Which of these 11 crystals that contain manganese has a mean nearest-neighbour distance of 1.970 Å, within 0.020 Å? We calculate the mean nearest-neighbour distance with PBEsol in Quantum ESPRESSO 7.5, one candidate at a time.

We do know one thing in advance: the mean atomic mass of each candidate, listed below.

| candidate | mean atomic mass (u) |
|---|---|
| MnFe2Ni9 (P-3m1) | 57.91 |
| Mn3Zn4Cr (P4/mmm) | 59.79 |
| La2MnSnO6 (C2/m) | 54.75 |
| Mn3Ga2Co3N2 (Pmmm) | 50.91 |
| Li7Mn4IrO12 (C2) | 27.19 |
| MnAl5Co2NiPt (Pm) | 56.15 |
| Mn2Co3Au3 (P-4m2) | 109.70 |
| Mn3Fe5 (Cmm2) | 55.50 |
| LaMn2Ge2 (I4/mmm) | 78.81 |
| LaMnO3 (Pnma) | 48.37 |
| Mn3CuN (P-4m2) | 48.47 |

For crystals that contain manganese, earlier results give a useful rule: the mean atomic mass and the mean nearest-neighbour distance mostly rise together, so a higher mean atomic mass points to a larger mean nearest-neighbour distance. We let this guide the search.

The first candidate is LaMn2Ge2, and its mean nearest-neighbour distance comes out as 2.557 Å. That is too high, so we turn to a crystal with a lower mean atomic mass: Li7Mn4IrO12, with 27.19 u. It gives 1.958 Å. This crystal meets the target of 1.970 Å within the tolerance, so it is the one we were looking for. The search took two runs.